This section describes a search among 8 crystals that contain aluminium for one whose maximum zone-centre phonon frequency without LO shift equals 685 cm⁻¹, within 20 cm⁻¹. Each candidate is calculated individually with PBE in VASP 6.6.1.

Earlier calculations provide the mean nearest-neighbour distance for every candidate, as summarised in the following table.

| candidate | structure | mean nearest-neighbour distance (Å) |
|---|---|---|
| ScAlIn2N4 | P2/m | 2.2061 |
| AlNiWMo | F-43m | 2.6569 |
| ScAlAg2O4 | P-3m1 | 2.0567 |
| Al3BAs2P2 | Pmm2 | 2.3060 |
| AlInCu2 | P2/m | 2.6448 |
| Ca2TaAlO6 | P4/mmm | 2.0543 |
| AlNiCu2 | F-43m | 2.5056 |
| HfAl2PbO6 | P4/mmm | 1.9980 |

The selection of candidates is guided by earlier results for crystals that contain aluminium, in which a larger mean nearest-neighbour distance mostly goes with a lower maximum zone-centre phonon frequency without LO shift.

For Ca2TaAlO6, the first crystal considered, the calculation gives 790 cm⁻¹. Being above the target, this result points to a crystal with a larger mean nearest-neighbour distance. ScAlIn2N4, whose mean nearest-neighbour distance is 2.2061 Å, gives 617 cm⁻¹. Since the result falls short of the target, the next candidate should have a smaller mean nearest-neighbour distance. ScAlAg2O4, at 2.0567 Å, is selected and yields 684 cm⁻¹. The value agrees with the target of 685 cm⁻¹ within the tolerance, so this crystal is the one being looked for.